Goal: among 8 crystals of two elements, find one with a maximum zone-centre phonon frequency without LO shift of 239 cm⁻¹ within 5 cm⁻¹. The maximum zone-centre phonon frequency without LO shift is computed with bond-order in LAMMPS 22 Jul 2025 for one candidate after another.

The mean atomic mass of each candidate is known in advance, as listed here.

<table>
<tr><th>candidate</th><th>mean atomic mass (u)</th></tr>
<tr><td>GaAs (wurtzite)</td><td>72.32</td></tr>
<tr><td>CdTe (zinc blende)</td><td>120.00</td></tr>
<tr><td>CdSe (wurtzite)</td><td>95.69</td></tr>
<tr><td>ZnTe (wurtzite)</td><td>96.49</td></tr>
<tr><td>CdSe (zinc blende)</td><td>95.69</td></tr>
<tr><td>CdTe (wurtzite)</td><td>120.00</td></tr>
<tr><td>ZnTe (zinc blende)</td><td>96.49</td></tr>
<tr><td>GaAs (zinc blende)</td><td>72.32</td></tr>
</table>

Earlier results for crystals of two elements show that those with a higher mean atomic mass mostly have a lower maximum zone-centre phonon frequency without LO shift. This relation guides the choice among the candidates.

Starting with CdTe (wurtzite), I obtain a maximum zone-centre phonon frequency without LO shift of 185 cm⁻¹.

That is too low, so the next candidate should have a lower mean atomic mass. I chose ZnTe (wurtzite), whose mean atomic mass is 96.49 u. It gives 242 cm⁻¹.

This is the crystal I was looking for, so the search ends here.